This search covers 9 crystals that contain iron. The aim is a net spin moment per atom of 0.5 μB, within 0.1 μB, calculated with AM05 in SIESTA, one crystal after another. The structures come from an earlier relaxation with r2SCAN, a different method from the one used here.

The densities of states near the Fermi level of the candidates come from earlier calculations and are listed below.

\begin{tabular}{lrr}
\hline
candidate & structure & DOS within 0.2 eV of the Fermi level (states/eV per atom) \\
\hline
CrAl2FeCo4 & R-3m & 0.64 \\
Fe2Co2Pt & R3m & 1.18 \\
Sr2HfFeO6 & Fm-3m & 0.37 \\
Fe7Co & Im-3m & 0.74 \\
Fe2Co2Pd & R3m & 1.19 \\
Al2FeCo4W & R-3m & 0.96 \\
FeRuBi2O6 & R-3m & 0.36 \\
Al2FeCo4Mo & R-3m & 0.75 \\
LaAl2FeO6 & P4/mmm & 0.12 \\
\hline
\end{tabular}

Earlier results for crystals that contain iron show that those with a higher density of states near the Fermi level mostly have a larger net spin moment per atom. This guides the choice of candidates.

We begin the search at Fe7Co, which yields 2.3 μB.

Above target, so a lower density of states near the Fermi level is next: LaAl2FeO6 (0.12 states/eV per atom) gives 0.5 μB.

That settles it. This crystal is the one sought, found after two runs.